## Searching crystals of space group Imm2 that contain nitrogen for a wanted formation energy

The task: among 10 crystals of space group Imm2 that contain nitrogen, find one with a formation energy of -0.842 eV/atom, within 0.020 eV/atom. Each candidate takes a rev-vdW-DF2 calculation in Quantum ESPRESSO, run one after another. We already have the mean atomic mass for all of them, as listed below.

```
candidate  mean atomic mass (u)
B4PN3                      14.5
InB7N8                     18.9
GaB7N8                     16.1
AlB3SbN3                   27.9
AlB3N4                     14.4
Al3B5N8                    15.4
AlB3AsN3                   22.0
B4P3N                      18.8
AlB7N8                     13.4
AlB3PN3                    16.6
```

We can use a trend from earlier results: in crystals of space group Imm2 that contain nitrogen, a higher mean atomic mass usually comes with a higher formation energy. The calculation for Al3B5N8, the first candidate, gives -0.889 eV/atom. Since the value is too low, the next candidate has a higher mean atomic mass: GaB7N8 with 16.1 u, giving -0.937 eV/atom. The result for GaB7N8 moved away from the target, against the rule of thumb, so mean atomic mass is not all that counts. We continue the search. Since the value is too low, the next candidate has a higher mean atomic mass: AlB3PN3 with 16.6 u, giving -0.830 eV/atom. That is close enough to the target of -0.842 eV/atom, so this crystal is the answer.